## Dependence of the band gap of BiSbTe3 (single layer) on biaxial strain in its plane

At what biaxial strain in its plane does the band gap of BiSbTe3 (single layer) equal 0.80 eV to within 0.01 eV? This is determined by PBE calculations in FLEUR MaX-R8.1. Before the calculations reported here, each structure was relaxed using PBEsol. Runs can be performed at 0, +0.8, +1.6 and +2.4 %, and at no other setting.

Run 1: at +2.4 %, result 0.59 eV.

With +0.8 %, the next run gives 0.73 eV. This setting was chosen because the first run, made at the outermost available setting, gave a value below the target, which leaves settings on one side only.

The linear estimate based on the last two runs is 0.00 %. At 0 %, the nearest setting available, the result is 0.80 eV.

With this result the target of 0.80 eV is reached within the tolerance, and the search stops.